## Picking out a crystal with the right density of states near the Fermi level from crystals that contain tantalum

Which of these 11 crystals that contain tantalum has a density of states near the Fermi level of 0.884 states/eV per atom, to within 0.030 states/eV per atom? To find out, we calculate the density of states near the Fermi level for one candidate at a time, using rVV10 in Quantum ESPRESSO 7.5.

Before we begin, it helps to look at the volume per atom of each candidate. The values come from earlier calculations and are shown below.

```
candidate           volume per atom (Å³)
TaC (rock salt)                   11.383
TaS2 (P6_3/mmc)                   19.739
Ta2GaC (P6_3/mmc)                 14.575
Ta3Al (Pm-3n)                     17.776
TaMo3C4 (Pm-3m)                   10.835
Ti3TaC4 (Pm-3m)                   10.629
TaC (P6_3/mmc)                    13.406
Ta2WN3 (P-6)                      11.606
TaVN2 (P-6m2)                     10.074
TaW7 (Im-3m)                      16.561
TaGe (zinc blende)                25.353
```

Earlier results for crystals that contain tantalum show that those with a larger volume per atom mostly have a higher density of states near the Fermi level as well. We can use this to guide our choice among the candidates.

1. The first candidate is TaC (rock salt). Its density of states near the Fermi level comes out as 0.318 states/eV per atom.
2. Too low, so next comes TaS2 with a larger volume per atom of 19.739 Å³, giving 0.827 states/eV per atom.
3. Too low. So the next pick has a larger volume per atom. TaGe, with 25.353 Å³, gives 0.868 states/eV per atom.

This matches the target of 0.884 states/eV per atom, so this crystal is the one we were looking for. The search took three runs.